At which biaxial strain in the (001) plane does the maximum zone-centre phonon frequency without LO shift of InAlSb2 (P-4m2) reach 298.4 cm⁻¹, within 0.5 cm⁻¹? Calculations with PBE in ABINIT answer this. For this question the available settings are -2.25, -1.5, -0.75 and 0 %, and the answer must be drawn from among them.

A first calculation at -1.5 % yields 305.9 cm⁻¹. The value is too high. Since one run alone does not show which way to go, we make a second at -2.25 %, which gives 309.4 cm⁻¹. By a linear estimate from the two latest runs the target lies at about +0.11 %, so the next run is made at 0 %, the nearest setting available. It gives 298.5 cm⁻¹. With this result inside the tolerance, the search is complete. It took three runs.

For reference, the runs are gathered below in the sequence in which they were performed.

| strain (%) | max. phonon at Γ, no LO shift (cm⁻¹) |
|---|---|
| -1.5 | 305.9 |
| -2.25 | 309.4 |
| 0 | 298.5 |